**Searching films with (11-20) faces for a target electron affinity**

Candidates from a set of 13 films with (11-20) faces are calculated one at a time with PBE in Quantum ESPRESSO, until one shows an electron affinity of 3.43 eV within 0.08 eV. The calculations start from structures relaxed with PBEsol.

For each candidate, the band gap is known from earlier calculations and appears in the table below.

| candidate | crystal structure | film | band gap (eV) |
|---|---|---|---|
| TlBiTeSe(11-20) | R3m | 8.7 Å | 0.88 |
| Al2TeC(11-20) | R3m | 7.3 Å | 0.81 |
| HfSiC2(11-20) | R3m | 9.8 Å | 0.83 |
| AgBiPI(11-20) | R3m | 8.1 Å | 0.74 |
| ZnCdHgS3(11-20) | P3m1 | 8.0 Å | 1.48 |
| Zr2AuIrSn2(11-20) | R3m | 4.5 Å | 0.16 |
| ZnCdSeS(11-20) | P3m1 | 8.1 Å | 2.00 |
| BiSb(11-20) | R3m | 6.7 Å | 0.19 |
| MgO(11-20) | P6_3/mmc | 5.2 Å | 3.02 |
| CaPbTeSe(11-20) | – | 9 Å, Se at the surface | 1.49 |
| Pb2TeSe(11-20) | R-3m | 4.4 Å | 1.28 |
| YAlO3(11-20) | – | 8 Å, O at the surface | 4.03 |
| MgCdSe2(11-20) | R-3m | 7.9 Å | 0.60 |

For films with (11-20) faces, earlier results link a larger band gap to a smaller electron affinity in most cases, which directs the search.

1. We start with Zr2AuIrSn2(11-20), whose electron affinity comes out at 3.94 eV.
2. This is too high, so we turn to a crystal with a larger band gap: TlBiTeSe(11-20), with 0.88 eV, gives 3.69 eV.
3. A linear estimate from the last two points suggests a band gap near 1.63 eV. The closest remaining candidate is CaPbTeSe(11-20), at 1.49 eV, giving 3.07 eV.
4. The straight line through the last two results meets the target at a band gap of about 1.14 eV, so Pb2TeSe(11-20), with 1.28 eV, comes next. It gives 3.42 eV.

This crystal is the one sought, and the search ends.